The question is which of 10 crystals of four elements has a maximum zone-centre phonon frequency without LO shift of 660.8 cm⁻¹, within 20.0 cm⁻¹. The maximum zone-centre phonon frequency without LO shift is calculated with PBEsol in VASP, one candidate at a time. Earlier calculations have already provided the bulk modulus of every candidate, summarised in the table that follows.

```json
[
  {"candidate": "YSc2InN4 (C2/m)", "bulk modulus (GPa)": 190},
  {"candidate": "AlTlPN (Pmc2_1)", "bulk modulus (GPa)": 95},
  {"candidate": "CuPdSnSb (P3m1)", "bulk modulus (GPa)": 105},
  {"candidate": "Nb2VCN2 (I4/mmm)", "bulk modulus (GPa)": 264},
  {"candidate": "CsGeI2Br (Cm)", "bulk modulus (GPa)": 14},
  {"candidate": "Nb4Ru2CN (P-3m1)", "bulk modulus (GPa)": 263},
  {"candidate": "MgHg2Te2S (P3m1)", "bulk modulus (GPa)": 43},
  {"candidate": "BaSrHf2O6 (Cmmm)", "bulk modulus (GPa)": 166},
  {"candidate": "AlInCu2S4 (P-3m1)", "bulk modulus (GPa)": 74},
  {"candidate": "KTiCuN2 (P-4m2)", "bulk modulus (GPa)": 80}
]
```

For crystals of four elements, earlier calculations indicate that where the bulk modulus is higher, the maximum zone-centre phonon frequency without LO shift is mostly higher as well. This trend steers the search.

Starting with CuPdSnSb, the calculation gives 223.8 cm⁻¹. That is too low, so a crystal with a higher bulk modulus is chosen next: Nb4Ru2CN, whose bulk modulus is 263 GPa. It gives 650.3 cm⁻¹. This result lies within the tolerance, and the crystal is the one sought.